The aim is to find which of 9 films that contain magnesium has an electron affinity of 3.895 eV, to within 0.070 eV. The electron affinity is calculated with r2SCAN in VASP, one candidate at a time. The geometries were taken from an earlier relaxation with PBEsol. The table below gives the band gap of each candidate, taken from earlier calculations.

```json
[
  {"candidate": "Mg3Se2S(010)", "crystal structure": "Cmc2_1", "film": "10.8 Å", "band gap (eV)": 3.4},
  {"candidate": "MgGeAs2(110)", "crystal structure": "I-42d", "film": "4.2 Å", "band gap (eV)": 1.3},
  {"candidate": "MgS2(11-20)", "crystal structure": "R-3m", "film": "7.9 Å", "band gap (eV)": 1.5},
  {"candidate": "Mg3Zn2O5(001)", "crystal structure": "Immm", "film": "15.0 Å", "band gap (eV)": 1.8},
  {"candidate": "MgCd3S4(010)", "crystal structure": "P2_1/m", "film": "3.8 Å", "band gap (eV)": 1.6},
  {"candidate": "MgWO4(001)", "crystal structure": "P2/c", "film": "9.9 Å", "band gap (eV)": 3.6},
  {"candidate": "MgS(001)", "crystal structure": "rock salt", "film": "10.4 Å", "band gap (eV)": 3.6},
  {"candidate": "La2MgHfO6(11-20)", "crystal structure": "–", "film": "11 Å, O at the surface", "band gap (eV)": 4.3},
  {"candidate": "Mg2Sn(110)", "crystal structure": "antifluorite", "film": "9.5 Å", "band gap (eV)": 0.5}
]
```

Previous work on films that contain magnesium shows that a larger band gap usually goes with a smaller electron affinity. Within films that contain magnesium, this serves as a guide when choosing which candidate to calculate. The search starts with La2MgHfO6(11-20), which gives 1.736 eV. Too low, so the search moves to a smaller band gap. MgGeAs2(110), at 1.3 eV, yields 4.287 eV. A straight line through the last two results puts the target at a band gap of about 1.8 eV. Of the candidates left, Mg3Zn2O5(001) comes closest (1.8 eV), and it gives 2.588 eV. On a straight line through the two latest results, the target corresponds to a band gap of about 1.4 eV. Among the remaining candidates MgS2(11-20) is nearest, with 1.5 eV. Its value is 3.905 eV. Being within the tolerance, this crystal satisfies the search, and no further candidates are examined.